## Required pressure for a given density of Si2SnO6 (C2)

The question is at which pressure the density of Si2SnO6 (C2) reaches 3.65 g/cm³, within 0.04 g/cm³. I answer it with PET-OMat-S calculations in UPET. I can run the calculation at 0, 3, 6 and 9 GPa and at no other setting.

A first calculation at 0 GPa yields 3.36 g/cm³. The value so far is too low. Since pressure raises the density, I moved to 6 GPa, which gave 3.92 g/cm³.

A straight line through the last two runs reaches the target at about 3.1 GPa. The nearest available setting is 3 GPa, which gives 3.67 g/cm³. The result is within tolerance of the target, so no further runs are needed. Total: three runs.